Tuning the density of BaTiO3 (P4mm) through the biaxial strain in the (001) plane

Using UPET 0.3.1 with PET-MAD-S 1.6, we search for the biaxial strain in the (001) plane at which the density of BaTiO3 (P4mm) equals 5.98 g/cm³ to within 0.01 g/cm³. Only the following settings can be computed: -0.75, 0, +0.75 and +1.5 %.

Our starting point is +0.75 %. There the result is 5.95 g/cm³. The result is too low. Physics helps with the next choice here: stretching a crystal usually lowers its density. Following this, we move to -0.75 %, which gives 6.01 g/cm³. If we draw a straight line through the last two results, it meets the target near 0.00 %. We therefore run at 0 %, the closest available setting, and obtain 5.98 g/cm³. This is within the tolerance, so the search ends here.